# Screening elemental crystals by longitudinal speed of sound

Task: find, among 14 elemental crystals, a crystal whose longitudinal speed of sound is 5.826 km/s (tolerance 0.200 km/s). Method: LDA, program: CP2K, one candidate per run. From earlier calculations, the mean nearest-neighbour distance of every candidate is known. The values are:

```
candidate,structure,mean nearest-neighbour distance (Å)
Al,fcc,2.8055
Ge,P6_3/mmc,2.4159
Te,P3_121,2.9285
Se,P3_221,2.4600
Ag,hcp,2.8495
Ti,fcc,2.8351
Si,R-3,2.3407
Mn,fcc,2.4248
Al,hcp,2.8036
Si,Ia-3,2.3200
Co,hcp,2.4204
Si,Cmcm,2.3199
As,bcc,2.8517
Si,P6_3/mmc,2.3289
```

For elemental crystals, earlier results indicate that the longitudinal speed of sound is mostly lower where the mean nearest-neighbour distance is larger. The choice of candidates follows this trend.

1. First candidate: Si (Ia-3), with 8.341 km/s.
2. The last result is too high, so the next candidate has a larger mean nearest-neighbour distance: Al (hcp), with 2.8036 Å. It gives 6.127 km/s.
3. The linear estimate from the last two results is a mean nearest-neighbour distance of about 2.8693 Å. The closest remaining candidate is As, at 2.8517 Å, which gives 4.514 km/s.
4. A line through the last two points meets the target at a mean nearest-neighbour distance of about 2.8126 Å. Al (fcc), with 2.8055 Å, lies closest and yields 6.788 km/s.
5. A straight line through the last two results puts the target at a mean nearest-neighbour distance of about 2.8250 Å. Of the remaining candidates, Ti comes nearest (2.8351 Å). It gives 5.784 km/s.

This is the crystal that was looked for. The search took five runs.